This search looks for the pressure that brings the band gap of Ti2SnPbO6 (P4/mmm) to 1.135 eV, to within 0.007 eV, using PBEsol in GPAW. Runs are available at 0, 3, 6 and 9 GPa and at no other settings.

To begin with, a run at 0 GPa gives 1.187 eV. The search began at the edge of the range, where the result turned out too high. That narrowed the options to settings on one side only, and the following run, with 6 GPa, gives 1.119 eV. The runs at 0 GPa and 6 GPa fall on either side of the target, so the next one goes to 3 GPa, between them, giving 1.153 eV. No available setting delivers the target of 1.135 eV within the tolerance. It lies between the results of the neighbouring settings 3 GPa and 6 GPa, of which 6 GPa is closer at 1.119 eV. Drawing a straight line between those two results suggests the target would be met at around 4.6 GPa.